# The volume per atom of crystals that contain lead: a search for a given value

Among 9 crystals that contain lead, a crystal with a volume per atom of 11.1 Å³ within 0.7 Å³ is sought. The candidates are calculated one after another with SevenNet-0 in SevenNet 0.13.0.

Known values of the mean atomic mass for the candidates are collected in the following table.

```
candidate  structure  mean atomic mass (u)
GePbO4          Cmmm                 57.30
HfZn2PbO6         R3                 61.24
Pb5Te3Se2       C2/m                157.67
Al2SnPbO6      I-42m                 47.59
ZrAl2PbO6     P4/mmm                 44.84
PbSnS2          R-3m                 97.51
LiPb2BiO6     P4/mmm                 72.63
CaNb2PbO6     P4/mmm                 52.91
Pb6SeS5         P2/m                123.54
```

The choice of candidates was guided by earlier results for crystals that contain lead, according to which those with a higher mean atomic mass mostly show a larger volume per atom.

A value of 13.5 Å³ is found for the first candidate, CaNb2PbO6. The result lies above the target. Accordingly, ZrAl2PbO6, whose mean atomic mass of 44.84 u is lower, is calculated next and gives 10.5 Å³. This crystal is therefore the one that was sought, and the search was concluded after two runs.